## Which of the crystals that contain beryllium has the wanted effective electron mass

Among 8 crystals that contain beryllium, we look for an effective electron mass of 0.62 mₑ within 0.01 mₑ. Candidates are run one after another, with AM05 in SIESTA. We already have the band gap of every candidate from earlier calculations. The table shows them.

```
candidate       structure  band gap (eV)
BeCd3Te2Se2          P3m1          0.595
ZnBe3SO3               Pm          1.738
Be2TeS              P-4m2          1.557
ZnBe3SeO3              Pm          0.684
Ca3BeF8              Cmmm          5.902
NaBeAs       half-Heusler          1.713
ZnBeS2                R3m          2.826
MgBeO2               P3m1          4.355
```

Earlier results show a trend for crystals that contain beryllium. A larger band gap usually comes with a larger effective electron mass. We choose candidates with this in mind.

The first candidate is ZnBeS2. Its effective electron mass comes out as 0.38 mₑ. Since the result is too low, the next candidate has a larger band gap: Ca3BeF8, at 5.902 eV, giving 0.62 mₑ. That matches 0.62 mₑ. The search ends after two runs.